### Finding a target bulk modulus within crystals of space group P3m1 that contain nitrogen

Which of 9 crystals of space group P3m1 that contain nitrogen has a bulk modulus of 260.09 GPa, within 5.00 GPa? The bulk modulus is calculated for one candidate at a time with r2SCAN in the unnamed code. Earlier calculations provide the formation energy for every candidate. These values are collected below.

| candidate | formation energy (eV/atom) |
|---|---|
| MgGeN2 | -0.503 |
| TiMoN | -0.943 |
| AlIn3Sb3N | 0.061 |
| ZrHf2CN2 | -1.686 |
| YScGaN3 | -1.355 |
| HfWN | -0.720 |
| Ga3InN4 | -0.451 |
| InBPN | -0.240 |
| TaNbN | -0.923 |

The choice of the next candidate follows a tendency seen in earlier results for crystals of space group P3m1 that contain nitrogen, where a higher formation energy mostly goes with a lower bulk modulus. A first calculation for TaNbN yields 269.18 GPa. Since the result is too high, the next candidate should have a higher formation energy. We choose MgGeN2, with -0.503 eV/atom, and obtain 144.23 GPa. The result lies below the target. Moving to a lower formation energy, we calculate HfWN (formation energy -0.720 eV/atom) and find 262.04 GPa. The search thus ends with this crystal, which meets the target within the tolerance.